Here the question is which of 13 crystals of space group P4/mmm that contain oxygen gives a shear modulus of 60.41 GPa. A deviation of 2.00 GPa is allowed. The shear modulus is calculated candidate by candidate, using SevenNet-0 in SevenNet. Each candidate's formation energy comes from an earlier calculation. The table gathers these values.

```
candidate	formation energy (eV/atom)
HfTiPb2O6	-2.44
CaNb2PbO6	-2.34
KLaCd2O4	-1.75
Ba2TiTaO6	-3.06
Zr2Hf2O	-1.04
MgZnCd2O4	-1.43
Sr2TiNbO6	-2.99
LaLuGa2O6	-2.51
BaCaNb2O6	-2.74
KYHf2O6	-3.23
BaCaSn2O6	-2.17
Ba2InAgO4	-1.86
SrCaSn2O6	-2.17
```

The choice is guided by earlier results. In crystals of space group P4/mmm that contain oxygen, the formation energy and the shear modulus mostly move in opposite directions. A higher formation energy points to a lower shear modulus.

1. Start with LaLuGa2O6. The calculation gives 46.52 GPa.
2. That is too low. So the next crystal should have a lower formation energy. The choice is Sr2TiNbO6, with a formation energy of -2.99 eV/atom. It gives 79.07 GPa.
3. Use a straight line through the two latest results. It suggests a formation energy of about -2.71 eV/atom. The nearest candidate left is BaCaNb2O6, at -2.74 eV/atom. It gives 61.54 GPa.

The value lies within the tolerance. The crystal we wanted has been found.